Search log for Ca2Ni6P5 (I4/mmm): which strain along [001] under uniaxial stress gives a density of 5.663 g/cm³, with a tolerance of 0.007 g/cm³? Each point is a PBEsol calculation in VASP. Available settings for the runs: -3, -1.5, 0, +1.5 and +3 %, and no others.

Starting point 0 % yields 5.649 g/cm³. With the value too low and the fact that stretching a crystal usually lowers its density, -3 % is the next setting to run. It yields 5.716 g/cm³. Since the results at -3 % and 0 % bracket the target, -1.5 % is tried next and gives 5.683 g/cm³. Outcome: nothing within tolerance. Results for the neighbouring settings -1.5 % and 0 % lie on either side of 5.663 g/cm³. 0 % comes closest with 5.649 g/cm³, and a straight line between the two reaches the target at about -0.6 %.

Every run mentioned above appears in the table below, in run order.

| strain (%) | density (g/cm³) |
|---|---|
| 0 | 5.649 |
| -3 | 5.716 |
| -1.5 | 5.683 |